A target mean nearest-neighbour distance of 2.348 Å, with a tolerance of 0.002 Å, is set for AlP (wurtzite). The required thickness of a film with (10-10) faces is located by calculations with PBE in SIESTA. The available settings are limited to 6.7, 10.1, 13.5 and 16.8 Å.

At 6.7 Å, a value of 2.331 Å is obtained in the first run. The first run was made at one end of the available settings, and its value was too low. Only settings on one side remain, so 13.5 Å was run next. It gave 2.359 Å. A run at 10.1 Å follows, as the target lies between the results at 6.7 Å and 13.5 Å. The value obtained is 2.349 Å. With this, 2.348 Å is reached within the tolerance, and no further setting is tried.